The question was at which biaxial strain in the (0001) plane the minimum direct gap of AlInO3 (R32) comes to 4.531 eV, within 0.010 eV. We answered it with HSE06@PBE calculations in GPAW. All structures were first relaxed with PBEsol, a method other than the one used here. The accessible settings are restricted to -0.5, 0, +0.5 and +1 %.

The initial run at −0.5 % resulted in 4.611 eV. The search began at an extreme setting. That run gave a value above the target. All remaining candidates therefore lie on one side. The next run, at +0.5 %, gives 4.442 eV. A linear estimate from the last two runs places the target near −0.03 %. We used the nearest available setting, 0 %, and obtained 4.531 eV. This lies within the tolerance of the target value. No further runs are needed.